Finding the biaxial strain in the (001) plane that gives HfNb2WN4 (Pmm2) a chosen mean nearest-neighbour distance

At which biaxial strain in the (001) plane does the mean nearest-neighbour distance of HfNb2WN4 (Pmm2) reach 2.1881 Å, within 0.0006 Å? This section answers the question with PET-MAD-S 1.6 calculations in UPET 0.3.1. You may choose only among 0, +0.5, +1 and +1.5 %, since no other settings can be run.

At 0 %, the first run gives a value of 2.1835 Å. At this point the value is too low. It is known that stretching a crystal usually moves its atoms apart, so the search moves to +1 %. The result there is 2.1911 Å. A straight line through the last two runs reaches the target at about +0.61 %. The nearest available setting is +0.5 %, which gives 2.1877 Å. That is close enough to 2.1881 Å, and no further runs are needed.